### Which of the crystals that contain niobium has the wanted density of states near the Fermi level

We seek, among 10 crystals that contain niobium, one with a density of states near the Fermi level of 0.759 states/eV per atom (tolerance 0.020 states/eV per atom). Candidates are calculated one by one with PBEsol in GPAW 26.7.0. For reference, earlier calculations provide the mean nearest-neighbour distance of every candidate:

| candidate | mean nearest-neighbour distance (Å) |
|---|---|
| YNb (R-3m) | 3.155 |
| NbMoAs2 (P-6m2) | 2.594 |
| NbVCS (R3m) | 2.208 |
| Nb2SiC (R-3m) | 2.311 |
| NbFePb2O6 (P4/mmm) | 2.104 |
| ZrNbV2Si4 (Pmm2) | 2.517 |
| Hf2Nb3SiCN3 (Imm2) | 2.230 |
| NbFe3 (Fm-3m) | 2.526 |
| TaNbIr2 (P4/mmm) | 2.781 |
| Nb3Al2W3 (R32) | 2.592 |

We are guided by earlier results for crystals that contain niobium: where the mean nearest-neighbour distance is larger, the density of states near the Fermi level is mostly higher as well. The calculation for Hf2Nb3SiCN3, taken first, gives 0.474 states/eV per atom. Too low, so NbMoAs2 is tried next, with its larger mean nearest-neighbour distance of 2.594 Å. Result: 0.713 states/eV per atom. The value is too low. Moving to a larger mean nearest-neighbour distance, TaNbIr2 (2.781 Å) gives 0.773 states/eV per atom. This crystal therefore meets the requirement, which ends the search.